The biaxial strain in the (001) plane at which Bi4BrCl3O4 (Amm2) reaches a target mean nearest-neighbour distance

For Bi4BrCl3O4 (Amm2), we search for the biaxial strain in the (001) plane at which the mean nearest-neighbour distance equals 2.5549 Å within 0.0030 Å. All runs use SevenNet-0+D3(BJ) in SevenNet 0.13.0. The set of possible settings consists of -3, -1.5, 0, +1.5 and +3 % and nothing in between.

The search begins at +3 %, which gives 2.6061 Å.

The current result is too high. We use the fact that stretching a crystal usually moves its atoms apart and choose 0 % as the next setting. This run gives 2.5766 Å.

The last step went the right way but not far enough, so we go on to -1.5 %. It gives 2.5612 Å.

Still short of the target, we step further to -3 %, which returns 2.5463 Å.

The search ends without a match. Settings -3 % and -1.5 % lie next to each other and enclose the target 2.5549 Å, yet both miss the tolerance. We report -1.5 % as the closest, at 2.5612 Å, and estimate by linear interpolation that the target corresponds to about -2.1 %.